The band gap of AlN (wurtzite) depends on the pressure. Target: 4.185 eV, tolerance 0.010 eV. Each run is a PBEsol calculation in GPAW 26.7.0. Runs are possible at 0, 1.5, 3, 4.5 and 6 GPa only.

We begin at 0 GPa and get 4.063 eV. The first run used a setting at the end of the range. Its result was too low. Only settings on one side remain. The next run uses 1.5 GPa. It gives 4.124 eV. A linear estimate puts the target near 3.0 GPa. The run at 3 GPa, the nearest available, gives 4.183 eV. The target was 4.185 eV. This result is within the tolerance, so the search stops.